I looked for a crystal among 12 crystals that contain magnesium whose volume per atom is 28.331 Å³, allowing 0.700 Å³ either way, using r2SCAN in the unnamed plane-wave code on one candidate at a time.

Each candidate is listed with its mean atomic mass, known beforehand.

```
candidate	mean atomic mass (u)
MgAg2GeSe4 (I-4)	78.6
Mg2Cd2HgSe5 (C2)	86.9
Mg2NiH4 (Cmmm)	15.9
Mg2SiO4 (spinel)	20.1
MgAs2O6 (C2/m)	30.0
BaSr2MgGe2O8 (P-3m1)	43.6
MgGaAu (P-62m)	97.0
MgZn2Cd2Te5 (R3m)	101.8
Mg2Ni3N (R-3m)	39.8
LiY3Mg3Ag2 (Amm2)	62.5
Mg4TeSe3 (Pm-3m)	57.7
Sr2MgPd2 (C2/c)	82.5
```

Earlier results for crystals that contain magnesium show that those with a higher mean atomic mass mostly have a larger volume per atom. I use this to guide the choice.

For MgZn2Cd2Te5, the first candidate, I get 32.252 Å³. To bring the value down I go to a lower mean atomic mass: Mg2Cd2HgSe5 at 86.9 u gives 27.897 Å³. This crystal meets the target within the tolerance, and I stopped after two runs.